# LaSeF (P6_3/mmc): solving for the biaxial strain in the (0001) plane at a wanted minimum direct gap

The aim is the biaxial strain in the (0001) plane at which LaSeF (P6_3/mmc) has a minimum direct gap of 2.793 eV (tolerance 0.008 eV). Runs were done with HSE06@PBE in GPAW 26.7.0. Structures were not relaxed at this level but taken from a PBEsol relaxation. There are no runs outside -1, 0, +1 and +2 %, so intermediate settings cannot be checked.

A first run at 0 % yields 2.809 eV. The value is above target. To find the direction, a second run at -1 % gives 2.819 eV.

From a linear estimate the target lies at about +1.6 %, so next is +2 %, the closest available. It gives 2.723 eV. The target lies between the results at 0 % and +2 %, so next is +1 %: 2.768 eV. The search ends without a setting inside the tolerance. 2.793 eV lies between the results of the neighbouring settings 0 % and +1 %. Of the two, 0 % is closer, with 2.809 eV. Drawing a straight line between both results gives about +0.4 % at the target.